### Matching a desired density within a set of crystals that contain carbon

Among 14 crystals that contain carbon, I looked for one with a density of 12.83 g/cm³ within 0.40 g/cm³, calculating the density with r2SCAN in the unnamed code for one candidate at a time. The mean atomic mass of each candidate is already known and is listed in the table below.

| candidate | structure | mean atomic mass (u) |
|---|---|---|
| NbW2C3 | P-6m2 | 83 |
| TiNbAlC | P-3m1 | 45 |
| Hf3TaC4 | Pm-3m | 96 |
| MgCN2 | R-3m | 16 |
| Ta2CS | R-3m | 101 |
| TiMoC2 | P-3m1 | 42 |
| SiC | C2/m | 20 |
| Ta2MoCN2 | Amm2 | 83 |
| Ti4CN3 | P4/mmm | 31 |
| MoGeC2 | R3m | 48 |
| Nb2CN | Pm | 53 |
| Hf4CN3 | Pm-3m | 96 |
| Ti4In2CO | P-3m1 | 56 |
| SiGe6Sn4C | Cm | 79 |

Among crystals that contain carbon, a higher mean atomic mass has in earlier calculations mostly gone together with a higher density, and I relied on this to choose the next candidate.

The search opened with TiNbAlC, which yielded 5.25 g/cm³. The result lies below the target, which calls for a higher mean atomic mass. I took Hf3TaC4, at 96 u, and its calculation gave 13.14 g/cm³. This agrees with 12.83 g/cm³ within the tolerance, so no further candidates needed to be examined.